For AlSb (wurtzite), the biaxial strain in the (11-20) plane that gives a volume per atom of 28.62 Å³, within 0.09 Å³, is sought here with PBEsol in Quantum ESPRESSO 7.5. The accessible settings are limited to -2.4, -1.2, 0, +1.2 and +2.4 %, and no intermediate values can be run.

Starting at +2.4 %, the result is 30.11 Å³. It is known that stretching a crystal usually gives it more volume. With the current value too high, the search moves to +1.2 %, and the run returns 29.59 Å³. A straight line through the last two runs reaches the target at about -1.0 %. The nearest available setting is -1.2 %, which gives 28.66 Å³. The search is complete, since this value is within the tolerance.